This brief searches 13 crystals that contain chlorine for one whose density of states near the Fermi level is 0.59 states/eV per atom, to within 0.02 states/eV per atom. Each candidate is calculated in turn with LDA, using GPAW 26.7.0. The crystal structures had been relaxed with rev-vdW-DF2 before these calculations. The table below lists the mean atomic mass of each candidate, which is already known.

```
candidate,structure,mean atomic mass (u)
CdSiSbCl,P3m1,74.4
Au2ICl,Amm2,139.1
CdPbPCl,P3m1,96.5
GaInAsCl,P3m1,73.7
SnPbSbCl,Amm2,120.8
LiAuMoCl6,R3,57.0
MoSnCl4,P2/m,59.4
GaInSbCl,P3m1,85.4
FeCl2,R-3m,42.2
ZnPbBiCl,P-6m2,129.3
VMoCl4,P2/m,48.1
CdSiNCl,P3m1,47.5
CuCl2,R-3m,44.8
```

Within crystals that contain chlorine, those with a higher mean atomic mass have mostly shown a lower density of states near the Fermi level in earlier results, and this guides the search.

First in line is CdSiSbCl, with a calculated value of 0.51 states/eV per atom.

The value falls short of the target, so the next choice is MoSnCl4, whose mean atomic mass is lower at 59.4 u. Its result is 0.60 states/eV per atom.

With 0.60 states/eV per atom, MoSnCl4 meets the target, after two runs in all.